We look for the biaxial strain in its plane at which PtS2 (single layer) has a mean nearest-neighbour distance of 2.4111 Å. A deviation of up to 0.0020 Å is accepted. Each run is a PET-MAD-S 1.6+D3(BJ) calculation with UPET 0.3.1. Only the settings 0, +1.2, +2.4 and +4.8 % are available for runs.

We start at 0 %. The result is 2.3907 Å.

The search stands at a value that is too low. It is known that stretching a crystal usually moves its atoms apart. Following that, the next setting is +2.4 %. It gives 2.4098 Å.

That is within the tolerance of the target. The search ends here.